This entry records a search among 14 indium-doped crystals for one with a change in volume per atom of 3.3 %, within 0.2 %. Candidates are calculated one after another with PBEsol, using the unnamed plane-wave code. For reference, the table below lists the distance to the site's neighbours of every candidate from previous calculations.

| candidate | crystal structure | defect | mean distance to neighbours (Å) |
|---|---|---|---|
| La2MgGeO6 | R-3 | In-doped, cell of 40 atoms | 2.10 |
| LaSi2 | I4_1/amd | In-doped, cell of 30 atoms | 2.55 |
| MgZnO2 | C2/m | In-doped, cell of 24 atoms | 2.21 |
| AlGa3O6 | R3 | In-doped, cell of 40 atoms | 2.12 |
| MgZnCdO3 | Cm | In-doped, cell of 36 atoms | 2.08 |
| MgSnAsP | I2_12_12_1 | In-doped, cell of 32 atoms | 2.58 |
| Zn2AlCuTe4 | I-42m | In-doped, cell of 40 atoms | 2.79 |
| K2GeSnSb2 | P3m1 | In-doped, cell of 48 atoms | 2.90 |
| Ti2MnCdO6 | Pc | In-doped, cell of 40 atoms | 2.35 |
| ZnCd3SeS3 | Ima2 | In-doped, cell of 32 atoms | 2.57 |
| ZnAlGaO4 | Imma | In-doped, cell of 28 atoms | 2.08 |
| AlN | wurtzite | In-doped, cell of 48 atoms | 2.10 |
| La2Zn2SbAsO2 | P4mm | In-doped, cell of 32 atoms | 2.89 |
| Zn3Ga2Se6 | R3 | In-doped, cell of 33 atoms | 2.60 |

For indium-doped crystals, previous results suggest that the change in volume per atom is mostly smaller when the distance to the site's neighbours is larger, and the candidates are chosen with this in mind.

First, In-doped ZnCd3SeS3 is calculated: 2.6 %. The result falls short of the target, so a crystal with a smaller distance to the site's neighbours is needed. In-doped Ti2MnCdO6, with 2.35 Å, gives −0.7 %. Against expectation, the value for In-doped Ti2MnCdO6 is further from the target, so the distance to the site's neighbours is only part of the picture. As the result is too low, the search moves to a smaller distance to the site's neighbours, choosing In-doped ZnAlGaO4 (2.08 Å). This gives 3.9 %. The last two results, joined by a straight line, reach the target at a distance to the site's neighbours of approximately 2.12 Å. The next candidate is therefore In-doped AlGa3O6 (2.12 Å), giving 2.9 %. As the result is too low, the search moves to a smaller distance to the site's neighbours, choosing In-doped La2MgGeO6 (2.10 Å). This gives 3.2 %. At 3.2 %, In-doped La2MgGeO6 falls within the tolerance, and the search ends after five runs.